### Setting the volume per atom of GaN (wurtzite) by biaxial strain in the (0001) plane

At which biaxial strain in the (0001) plane does the volume per atom of GaN (wurtzite) reach 10.902 Å³, within 0.020 Å³? Calculations with LDA in SIESTA are used to find out. For this, the options are -2.25, -1.5, -0.75 and 0 %, with nothing outside that list.

At 0 %, the first result is 11.165 Å³. -1.5 % comes next, because the value is too high and stretching a crystal usually gives it more volume. This run gives 10.913 Å³. That is within tolerance of the target, so the search stops here after two runs.